# Finding the biaxial strain in the (001) plane that gives SiGeO4 (Cmmm) a target volume per atom

Here the goal is a volume per atom of 8.972 Å³ for SiGeO4 (Cmmm), to within 0.020 Å³, by adjusting the biaxial strain in the (001) plane. I did the calculations with rigid-ion Morse in LAMMPS. My runs are limited to 0, +1, +2 and +3 %, with nothing in between.

I started at 0 % and got 8.868 Å³.

So far the value is too low. We know that stretching a crystal usually gives it more volume, so the next setting I tried was +2 %. It gave 9.102 Å³.

The straight line through the last two results hits the target around +0.9 %. The closest setting is +1 %, and that gives 8.983 Å³.

Since this is within the tolerance, I ended the search here.